## Which biaxial strain in the (001) plane gives SrCl2 (fluorite) the minimum direct gap we want?

At which biaxial strain in the (001) plane does the minimum direct gap of SrCl2 (fluorite) reach 5.34 eV, within 0.01 eV? I answer this with optB88-vdW calculations in CP2K 2026.2. You can choose among -4.5, -3, -1.5 and 0 %, since these are the settings at which runs can be done.

At 0 %, the first result is 5.41 eV.

My first run already used a setting at one end of the range, and its value came out too high. That leaves only settings on one side, so I try -3 % next. It gives 5.25 eV.

The linear estimate from the last two runs is about -1.3 %. I use -1.5 %, the nearest available setting, which gives 5.34 eV.

That is within the tolerance, which ends the search.